### Searching point defects in crystals that contain scandium for a crystal with a wanted defect formation energy

This search covers 10 point defects in crystals that contain scandium and targets a defect formation energy of 5.8 eV within 0.2 eV. The defect formation energy is calculated for each candidate in turn, with PBE in Quantum ESPRESSO 7.5. The table below lists the maximum shift of a host atom for every candidate, taken from earlier calculations.

```
candidate  crystal structure                                               defect  max. shift of a host atom (Å)
ScAu3               P6_3/mmc                  Au-on-Sc antisite, cell of 24 atoms                          0.058
ScTaO4                  Cmmm                  Sc-on-Ta antisite, cell of 24 atoms                          0.127
ScAlCS                  Pmm2                         Sc vacancy, cell of 31 atoms                          0.428
YSc2In2N5                R3m     Y-on-In antisite (site 1 of 2), cell of 30 atoms                          0.052
ScAlN2                  P3m1  N vacancy (next to 3 Al and 1 Sc), cell of 35 atoms                          0.110
Cs2KScCl6              Fm-3m                   K-on-Cs antisite, cell of 30 atoms                          0.044
ScAlBi2O6                 R3           O vacancy (next to 1 Al), cell of 29 atoms                          0.394
ScInN2                  Amm2           In vacancy (site 3 of 3), cell of 23 atoms                          0.132
ScNbO4                Pmc2_1            O vacancy (site 2 of 4), cell of 23 atoms                          0.147
ScGaN2                  Pmmn                   N-on-Ga antisite, cell of 32 atoms                          0.376
```

Among point defects in crystals that contain scandium, a larger maximum shift of a host atom has mostly gone with a higher defect formation energy in earlier results. We use this to pick candidates.

Starting with the O vacancy in ScNbO4, we obtain a defect formation energy of 5.1 eV. The result is below the target. Next is the N-on-Ga antisite in ScGaN2, with a larger maximum shift of a host atom of 0.376 Å, giving 4.9 eV. The result for the N-on-Ga antisite in ScGaN2 breaks the rule of thumb, a reminder that the maximum shift of a host atom is not the only factor. The search continues. Since the value falls short, we try the Sc vacancy in ScAlCS, whose maximum shift of a host atom is larger at 0.428 Å. It gives 5.7 eV. This is the crystal we were after, which completes the search.